The biaxial strain in its plane is sought at which HfPtSe3S (single layer) has a band gap of 0.75 eV, with a tolerance of 0.01 eV. Calculations with PBE in GPAW decide the question. The atomic positions and cell shapes come from an earlier relaxation with PBEsol. Calculations are available only at the following settings: 0, +1, +2 and +3 %.

Starting at 0 %, the result is 0.61 eV. With +2 %, the next run gives 0.74 eV. This setting was chosen because the first run, made at the outermost available setting, gave a value below the target, which leaves settings on one side only. The tolerance is met, and no further runs are needed. The search took two runs.